This search covers 9 crystals that contain scandium. The aim is an effective hole mass of 0.19 mₑ, with a tolerance of 0.03 mₑ, and the effective hole mass is computed with PBEsol in GPAW 26.7.0 for one candidate at a time. Before these calculations, the structures had already been relaxed with PBE. We start from the minimum direct gap of each candidate, which earlier calculations provide:

| candidate | structure | minimum direct gap (eV) |
|---|---|---|
| Y2ScInN4 | Pmmm | 0.596 |
| ScAlO3 | R3m | 4.269 |
| MgSc4ZnO8 | F-43m | 3.455 |
| ScAlO3 | R3c | 4.727 |
| LaLuSc2O6 | R32 | 3.698 |
| ScIn5N6 | Cm | 0.326 |
| Y3Sc2GaN6 | P3m1 | 0.981 |
| YScAl2N4 | Pmm2 | 0.885 |
| ScNbSi2O8 | I-4m2 | 2.981 |

Earlier results for crystals that contain scandium show that those with a larger minimum direct gap mostly have a larger effective hole mass. We use this to guide the choice of candidates.

Our first calculation was for Y3Sc2GaN6. Its effective hole mass is 0.51 mₑ. The target lies lower, so we went to a crystal with a smaller minimum direct gap: ScIn5N6, at 0.326 eV, which gives 0.20 mₑ. The result lies close enough to 0.19 mₑ, which makes this crystal the one we wanted. The search ended after two runs.